Searching over pressure for a target maximum zone-centre phonon frequency without LO shift in TaSi (P6_3/mmc)

The task is to find the pressure at which TaSi (P6_3/mmc) has a maximum zone-centre phonon frequency without LO shift of 458.5 cm⁻¹. A result within 0.5 cm⁻¹ counts. We use optB88-vdW in SIESTA. We can only run the calculation at a fixed set of settings. These are 0, 1.5, 3 and 4.5 GPa.

Our starting point is 0 GPa. There the value is 452.3 cm⁻¹. We started at the extreme setting. The value was too low. So we can only move in one direction, and 3 GPa comes next. It gives 458.4 cm⁻¹. This is within the tolerance, and the search ends. In total we made two runs.